**Al2AsP (Pmc2_1): setting the band gap with the share of Al replaced by Ga**

Using LDA in GPAW 26.7.0, we look for the share of Al replaced by Ga that brings the band gap of Al2AsP (Pmc2_1) to 1.002 eV, with a tolerance of 0.009 eV. The available settings are limited to 0, 25, 50, 75 and 100 %.

The first run, at 25 %, gives 1.399 eV. Since the value is too high and one run shows no direction, we add a run at 0 %. It comes out at 1.543 eV. A linear estimate from the last two runs points to about 94 %. The nearest setting we can use is 100 %, and it gives 0.915 eV. A straight line through the last two runs reaches the target at about 86 %. The nearest setting available is 75 %, which gives 0.981 eV. The target lies between the results at 25 % and 75 %, so we try 50 %, which lies between them. It gives 1.004 eV. This lies within the tolerance around the target of 1.002 eV, and the search stops after five runs.